We look for the share of Si replaced by Ge that gives SiO2 (P4_12_12) a band gap of 5.57 eV, to within 0.10 eV, using r2SCAN in the unnamed code. The setup allows runs at 0, 25, 50, 75 and 100 % and at no other settings.

Starting point 75 %. Result: 4.58 eV.

Too low so far, and the direction is unclear from a single run. We add a run at 50 %: 5.20 eV.

We fit a straight line to the last two runs, which hits the target near 35 %. The run at 25 %, closest to that, gives 5.62 eV.

With 5.62 eV at 25 %, the 5.57 eV target is met after three runs.